Search among crystals that contain zinc for a given band gap

One candidate at a time, TPSS calculations in VASP 6.6.1 are used to find which of 11 crystals that contain zinc reaches a band gap of 1.21 eV, to within 0.09 eV. For reference, the formation energy of each candidate, known from previous calculations, is tabulated here.

| candidate | formation energy (eV/atom) |
|---|---|
| ZnAl4CdO8 (F-43m) | -2.604 |
| ZnAg3 (Cu3Au type) | -0.035 |
| ZnGeO3 (R3c) | -1.554 |
| ZnPt3 (Cu3Au type) | -0.329 |
| ZnS (wurtzite) | -0.775 |
| CaZn3O4 (I-42m) | -1.769 |
| Ba2ZnN2 (I4/mmm) | -0.482 |
| MgZn3O4 (I-42m) | -1.746 |
| Zn4TeSe2O (P-42m) | -0.648 |
| KZn2 (cubic Laves) | 0.216 |
| Zn2GeSn2O8 (C2/m) | -1.610 |

For crystals that contain zinc, a higher formation energy has mostly been found together with a smaller band gap in earlier results. The next candidate was selected on this basis.

1. MgZn3O4 is calculated first: 1.35 eV.
2. Since the result is too high, Zn2GeSn2O8 follows, its formation energy being higher at -1.610 eV/atom. It gives 1.23 eV.

This matches the target within the tolerance, and the search ends with this crystal.